Screening crystals of space group Cmmm by formation energy

This search looks for a crystal among 11 crystals of space group Cmmm whose formation energy comes to −0.480 eV/atom, to within 0.020 eV/atom. Each is calculated in turn with PBE in VASP.

Mean atomic mass is already known for all candidates:

```
candidate	mean atomic mass (u)
La3Cr2Ga7	84.1
Pb4Te3S	155.5
Nb3O7F	37.2
TbErAl8Ni2	55.0
GeSnS2O2	47.9
Nd5Er2Mn8Si10	71.0
WSiGe	94.9
TiNbAl6	37.8
Co3NiSi8	38.3
ErNiGe3	88.8
SrCaFe4As4	65.1
```

Guide for the selection: in earlier results for crystals of space group Cmmm, mean atomic masses and formation energies mostly rise together. Run 1, Pb4Te3S: −0.229 eV/atom. This is too high, so a crystal with a lower mean atomic mass comes next: WSiGe, whose mean atomic mass is 94.9 u. It gives −0.098 eV/atom. The result for WSiGe moved away from the target, against the rule of thumb. Mean atomic mass is not all that counts. Result too high. Next candidate Nd5Er2Mn8Si10, mean atomic mass 71.0 u, lower than before. Result −0.494 eV/atom. That matches the target of −0.480 eV/atom, so this crystal is the answer. Search closed after three runs.